Find the biaxial strain in the (0001) plane for which the mean nearest-neighbour distance of Al3SbAs2 (P3m1) equals 2.4950 Å, within 0.0006 Å. The calculations use r2SCAN+D3(BJ) and run in VASP 6.6.1. The allowed settings are -1, -0.5, 0, +0.5 and +1 %. We cannot run a calculation at any other setting.

The first setting is 0 %. The value there is 2.4936 Å. We have a value that is too low. It is known that stretching a crystal usually moves its atoms apart. This points to +0.5 % as the next setting. That run gives 2.4967 Å. The settings 0 % and +0.5 % are neighbours. The target 2.4950 Å lies between their results, but neither result is within the tolerance. The closest is 0 %, with 2.4936 Å. A straight line between the two results reaches the target at about +0.23 %.